**Which of the crystals that contain titanium has the required formation energy**

The problem is to find which of 10 crystals that contain titanium has a formation energy of −2.4661 eV/atom, within 0.1000 eV/atom. The formation energy is calculated with PBE in GPAW, for one candidate at a time.

For each candidate, the mean nearest-neighbour distance has already been calculated. The table gives these values.

| candidate | mean nearest-neighbour distance (Å) |
|---|---|
| ZrTiSi2 (Pmmm) | 2.71 |
| Ti4TaAlGa4 (C2/m) | 2.80 |
| ZrHfTi2N4 (Cmme) | 2.18 |
| TiPd (Pmma) | 2.74 |
| TiSi2O6 (C222) | 1.66 |
| Ba2Ti3PbO9 (P3m1) | 2.04 |
| TiTaW2 (Pmmm) | 2.77 |
| Ti3CO8 (P3m1) | 1.62 |
| TiH2 (fluorite) | 1.91 |
| TiVC2 (P-6m2) | 2.10 |

Earlier results for crystals that contain titanium show that those with a larger mean nearest-neighbour distance mostly have a higher formation energy as well. This guides the choice of the next candidate.

Starting with ZrHfTi2N4, we obtain −1.6739 eV/atom. The result exceeds the target. We therefore turn to TiH2, whose mean nearest-neighbour distance is smaller at 1.91 Å, and obtain −0.4877 eV/atom. The result for TiH2 does not follow the expected tendency, moving away from the target. We conclude that the mean nearest-neighbour distance is not all that counts and carry on. As the result is too high, we proceed to Ti3CO8, whose mean nearest-neighbour distance of 1.62 Å is smaller. The calculation gives −2.4110 eV/atom. This crystal is therefore the one sought, and the search ends here.